We want the pressure at which ScN (rock salt) has a Grüneisen parameter of 1.64, to within 0.01. The runs below use PBEsol in Quantum ESPRESSO 7.5. Only the settings 0, 1.5, 3 and 6 GPa can be used here, so any value in between has to be judged from these runs.

The first run, at 1.5 GPa, gives 1.71. Too high. One run is not enough to know which way to go, so the next run is at 0 GPa. It gives 1.74. A straight line through the last two runs reaches the target at about 5.0 GPa. The nearest available setting is 6 GPa, which gives 1.64. That result is close enough to the target, and the search ends.